Using Stillinger-Weber in LAMMPS 22 Jul 2025, we look for the strain along [11-20] under uniaxial stress that brings the transverse strain of CdS (wurtzite) to 0.209 %, within 0.040 %. We're limited here, because the only settings available for a run are -2, -1, +1 and +2 %.

The first run is at +1 %, and it comes out at -0.213 %. The value so far is too low, and since a crystal that is stretched in one direction usually shrinks across it, the next setting to try is -2 %, which gives 0.431 %. The linear estimate from the last two runs is about -1.0 %. We take -1 %, as close as we can get, which gives 0.214 %. That is within the tolerance of the target, so the search stops here.

Here are all of those runs again, listed in the order we did them.

| strain (%) | transverse strain (%) |
|---|---|
| 1 | -0.213 |
| -2 | 0.431 |
| -1 | 0.214 |